The aim was to find the thickness of a hydrogen-capped film with (001) faces at which the minimum direct gap of Si (diamond) reached 1.22 eV, within 0.07 eV. This was done with PBEsol calculations in ABINIT. Runs were possible at 4.1, 6.8, 9.5 and 12.2 Å and at no intermediate or further settings.

The first run, at 12.2 Å, gave 0.98 eV. At the outermost setting the value was too low. This left the settings on one side only, and of these 9.5 Å was taken next. It gave 1.18 eV. That value was close enough to 1.22 eV, and no further runs were made. In total the search took two runs.